CHGNet 0.3.0 calculations in the chgnet package are used to find the biaxial strain in the (0001) plane at which TaNb5N6 (P-62m) has a density of 9.30 g/cm³, to within 0.01 g/cm³. Runs are limited to -1.6, -0.8, 0, +0.8 and +1.6 %.

First run at +1.6 %: 9.24 g/cm³. Current value: too low. It is known that stretching a crystal usually lowers its density. This points to +0.8 % as the next setting, and it gives 9.27 g/cm³. A straight line through the last two runs reaches the target at about 0.00 %. Nearest available setting: 0 %, giving 9.30 g/cm³. This is within the tolerance, so the search ends.